Which of these 11 crystals of three elements has a mean nearest-neighbour distance of 1.866 Å, within 0.040 Å? The mean nearest-neighbour distance is calculated with PW91 in SIESTA, one candidate at a time. We already have the mean atomic mass for all candidates, as shown here:

```
candidate         mean atomic mass (u)
GaBP2 (R3m)                         36
MoSiC2 (P3m1)                       37
SnSiO4 (Cmmm)                       35
ZnCd2Se3 (I-4m2)                    88
Ba2CuTe3 (P-6)                     120
HfSnO4 (P-4m2)                      60
SrZn2Sb2 (P-3m1)                    92
Cu2AuSn (P-6m2)                    111
LaYO3 (P3m1)                        55
ZrWN2 (R-3m)                        76
AlInBi2 (Amm2)                     140
```

In earlier results for crystals of three elements, the ones with a higher mean atomic mass have mostly had a larger mean nearest-neighbour distance too. We use this to pick the next candidate.

Starting with LaYO3, we get 2.335 Å. Since that is too high, we pick SnSiO4, whose mean atomic mass is lower at 35 u. Its result is 1.863 Å. This crystal is the one we were after, and the search ends.